Task: among 11 crystals that contain tellurium, find one with a refractive index at 589 nm with excitons of 2.29, within 0.04. Each candidate is calculated in turn with HSE06+BSE in VASP. The geometries used here were relaxed with another method, r2SCAN. The candidates and their known mean atomic mass are listed here.

| candidate | mean atomic mass (u) |
|---|---|
| Mg2TeSe (I-42d) | 63.80 |
| TeO2 (P2_12_12_1) | 53.20 |
| MgTe (rock salt) | 75.95 |
| MgTe (NiAs type) | 75.95 |
| SrCaTe2 (R-3m) | 95.72 |
| MgTe (wurtzite) | 75.95 |
| MgTe (zinc blende) | 75.95 |
| MgTe (R3m) | 75.95 |
| TeSeO4 (Ima2) | 45.09 |
| SrMgTe2 (R-3m) | 91.78 |
| LiAlTe2 (I-42d) | 72.28 |

For crystals that contain tellurium, those with a higher mean atomic mass mostly have a higher refractive index at 589 nm with excitons. This guides the choice. Start with MgTe (zinc blende). The result is 2.77. Above the target. The next candidate, Mg2TeSe, has a lower mean atomic mass of 63.80 u. It gives 2.57. A linear estimate from the last two results gives a mean atomic mass of about 46.79 u. The closest remaining candidate is TeSeO4 (45.09 u). Its result is 2.32. This is the crystal we were looking for.